This study searches among 10 crystals of space group C2/m for one with an effective hole mass of 1.492 mₑ, to within 0.070 mₑ, calculating candidates one by one with rSCAN in VASP 6.6.1. The calculations start from structures that had previously been relaxed with r2SCAN.

The band gap of each candidate is already known from earlier calculations and is listed in the table below.

| candidate | band gap (eV) |
|---|---|
| Sc5InN6 | 0.8 |
| Cu7AgO4 | 0.7 |
| ScTaO4 | 4.1 |
| LaScO3 | 3.4 |
| HfPtSn2Se8 | 0.4 |
| Na2TaO3 | 1.0 |
| MgTiO3 | 3.1 |
| HfGeO4 | 4.2 |
| NaCu7O4 | 1.1 |
| TlCu7O4 | 0.8 |

In earlier results for crystals of space group C2/m, candidates with a larger band gap have mostly had a larger effective hole mass. This is used here to narrow the choice.

Starting with Sc5InN6, we obtain 0.413 mₑ.

The value is below the target. The next candidate therefore has a larger band gap: NaCu7O4, at 1.1 eV, gives 0.874 mₑ.

Since the last result is too low, MgTiO3 is chosen next for its larger band gap of 3.1 eV. The calculation gives 2.280 mₑ.

After three runs, the search ends without a match. The results so far, taken together with the rule that guided the search, indicate that the wanted crystal should have a band gap between 1.1 eV and 3.1 eV. None of the untried candidates falls in that range, however. The closest result was that of NaCu7O4, at 0.874 mₑ.